Finding the share of Ge replaced by Sn that gives GeSb2Te4 (single layer) a chosen film height

We want the share of Ge replaced by Sn at which GeSb2Te4 (single layer) has a film height of 11.01 Å, with a tolerance of 0.01 Å. Each run is a PBE calculation in VASP. For this question, the set of allowed settings is fixed: 0, 33.3, 66.7 and 100 %.

Run 1 is at 66.7 % and gives 11.07 Å. Too high. A single run does not say which way to change the setting, so the next run is at 0 %. It gives 10.88 Å. The linear estimate from the last two runs is about 46 %. At 33.3 %, the nearest available setting, the result is 11.01 Å. The result meets the target of 11.01 Å within the tolerance. The search stops here.

All runs from this section are collected in the following table, in the order they were carried out.

```
share replaced (%),height (Å)
66.7,11.07
0,10.88
33.3,11.01
```